Calculations with r2SCAN in GPAW serve to find the pressure at which the mean nearest-neighbour distance of FeSi (P2_13) equals 2.2569 Å within 0.0010 Å. Runs could be performed at 0, 4, 8 and 12 GPa and at no other settings.

At 0 GPa, the first run yields 2.2663 Å. The value so far is too high. Since pressure usually brings the atoms closer together, the next setting is 4 GPa, which gives 2.2566 Å. The result meets the target of 2.2569 Å within the tolerance, so the search stops here. By interpolation between the runs, the setting for exactly 2.2569 Å is about 3.88 GPa.